For WS2 (P6_3/mmc), the biaxial strain in the (0001) plane is sought that gives an in-plane stress of -6.8 GPa, with a tolerance of 0.6 GPa. All runs use LDA in SIESTA. No setting other than -2, -1, +1 and +2 % can be used in the runs.

Starting at -1 %, the calculation yields -3.3 GPa.

The current result is too high. It is known that more stretching needs more tensile stress, so the search moves to -2 %, where the value is -6.9 GPa. The result agrees with the target of -6.8 GPa to within the tolerance, so the search is complete after two runs.